A screen of crystals that contain strontium by longitudinal speed of sound

We looked among 9 crystals that contain strontium for one whose longitudinal speed of sound came to 5.95 km/s, within 0.08 km/s, calculating one candidate after another with SevenNet-l3i5 in SevenNet. The mean nearest-neighbour distance of the candidates had been calculated before, and the values appear in the table below.

| candidate | structure | mean nearest-neighbour distance (Å) |
|---|---|---|
| BaSr3Cl4F4 | I4mm | 2.74 |
| SrTiO3 | R3m | 2.06 |
| BaSrRu2O6 | P4/mmm | 2.17 |
| Sr2Sc2As2C | P-6m2 | 2.67 |
| SrZnAlSi2 | P3m1 | 2.65 |
| Ba2SrZr3O9 | Pmm2 | 2.26 |
| BaSrZr2O6 | Fm-3m | 2.29 |
| Sr2RuBiO6 | C2/m | 2.13 |
| SrCa2F6 | P-3m1 | 2.39 |

Earlier results for crystals that contain strontium showed that those with a larger mean nearest-neighbour distance mostly had a lower longitudinal speed of sound, and this guided the choice. First came Sr2RuBiO6, and its longitudinal speed of sound turned out to be 5.01 km/s. With the result too low, the next pick was SrTiO3, whose mean nearest-neighbour distance was smaller at 2.06 Å. It gave 5.97 km/s. The match was close enough to 5.95 km/s, and the search among the crystals ended with this one.